## Picking a crystal by degree of spin polarisation near the Fermi level from among crystals of space group R3

Our goal is to find, among 10 crystals of space group R3, a crystal with a degree of spin polarisation near the Fermi level of 96.60 %, to within 3.00 %. The degree of spin polarisation near the Fermi level is calculated with PBEsol in Quantum ESPRESSO, one candidate at a time. We took the structures as relaxed with PBE and did not relax them again.

For every candidate we already know the mean atomic mass, listed below.

| candidate | mean atomic mass (u) |
|---|---|
| Li2NbOsO6 | 39 |
| Co3RuSi3Ge | 54 |
| Nb3CoAgMo3 | 92 |
| MnFeBi2O6 | 62 |
| MnSnTe3 | 111 |
| FeRuBi2O6 | 67 |
| Fe2RuBiO6 | 52 |
| MnSnSe3 | 82 |
| LaFe2SbO6 | 47 |
| TiCr3O6 | 30 |

We can use a trend from earlier results: among crystals of space group R3, when the mean atomic mass goes up, the degree of spin polarisation near the Fermi level mostly goes down. So when the degree of spin polarisation near the Fermi level should be lower, we pick a candidate whose mean atomic mass is higher. We start with Nb3CoAgMo3, and its degree of spin polarisation near the Fermi level comes out as 11.27 %. This is below the target. The next crystal is TiCr3O6, whose mean atomic mass of 30 u is lower. It gives 95.37 %. That settles it: this is the crystal we were looking for, found after two runs.